The aim is to find the biaxial strain in the (100) plane at which PtS (P4_2/mmc) has a maximum zone-centre phonon frequency without LO shift of 502.0 cm⁻¹, to within 4.0 cm⁻¹. Each run uses PBEsol in GPAW. No setting other than -3, -1.5, 0, +1.5 and +3 % is available for a run.

At 0 %, the starting point, the result is 474.2 cm⁻¹. A second point is needed, as the first is too low and says nothing about the trend. At -1.5 % the value is 492.3 cm⁻¹. By a linear estimate from the two most recent runs, the target lies at about -2.3 %. At -3 %, the nearest available setting, the result is 511.0 cm⁻¹. No available setting reaches the target of 502.0 cm⁻¹ within the tolerance. It lies between the results for the neighbouring settings -3 % and -1.5 %. The closer of these is -3 %, which gives 511.0 cm⁻¹. By linear interpolation, the target would be reached at about -2.3 %.